The task is to find the share of Ta replaced by Hf at which the density of Ta4WC5 (Immm) reaches 13.359 g/cm³, within 0.070 g/cm³. We answer this with PET-MAD-S 1.6 calculations in UPET 0.3.1. The available settings are 0, 25, 50, 75 and 100 %. Nothing in between can be computed.

Starting at 50 %, we obtain 14.054 g/cm³.
We are above the target and do not yet know which way to go, so we also run at 75 %. That gives 13.717 g/cm³.
We moved in the right direction but are not there yet. The next run, further on at 100 %, gives 13.341 g/cm³.
That falls within the tolerance, so the search is finished.
Between the runs, an interpolation puts exactly 13.359 g/cm³ at roughly 98.8 %.

Below is the full list of runs, kept in the order in which they were made.

```
share replaced (%),density (g/cm³)
50,14.054
75,13.717
100,13.341
```